# Worked example: searching crystals that contain tantalum for a given band gap

We are given 11 crystals that contain tantalum and need one with a band gap of 0.9 eV, to within 0.1 eV. Candidates are calculated one by one using mBJ in VASP. Structural relaxation was not part of these runs: it had been done before with r2SCAN.

The table gives the known mean atomic mass of the candidates.

| candidate | structure | mean atomic mass (u) |
|---|---|---|
| LuScTaNbO8 | P2 | 51.8 |
| TaIrSi | half-Heusler | 133.8 |
| ScTa2AlO8 | P1 | 46.8 |
| TaNb5N6 | Cm | 60.8 |
| Y2TaNbO8 | P2 | 48.3 |
| Ba2ScTaO6 | P4/mmm | 59.7 |
| TaAlO4 | Cmc2_1 | 45.3 |
| YTaPb2O6 | Pmm2 | 78.0 |
| Li2TaNbO6 | R3 | 38.4 |
| K3Ta3B2O12 | P-62m | 43.7 |
| Y3Sc3Ta2O14 | C2 | 44.9 |

For crystals that contain tantalum, a higher mean atomic mass mostly goes with a smaller band gap, as earlier results show. We use this to choose. For Ba2ScTaO6, the first candidate, the result is 2.3 eV. To bring the value down, YTaPb2O6 is calculated (mean atomic mass 78.0 u, higher): 3.2 eV. The value for YTaPb2O6 went the wrong way, which shows that mean atomic mass alone does not decide the outcome. We go on. To bring the result down, the search picks a crystal with a higher mean atomic mass: TaIrSi (133.8 u). It gives 1.0 eV. That result matches the target of 0.9 eV, and the search stops after three runs.